# Tuning the uniaxial stress of CdS (zinc blende) by strain along [001] under uniaxial stress

This search looks for the strain along [001] under uniaxial stress at which the uniaxial stress of CdS (zinc blende) hits 0.385 GPa to within 0.080 GPa, using PBEsol as implemented in VASP. Runs are possible only at -3, -1.5, +1.5 and +3 %.

Our first setting is +3 %. It gives 0.909 GPa. Our last value was too high, and since more stretching needs more tensile stress, we know where to look next. The run at +1.5 % gives 0.434 GPa. That is close enough to 0.385 GPa to count, so the search ends after two runs.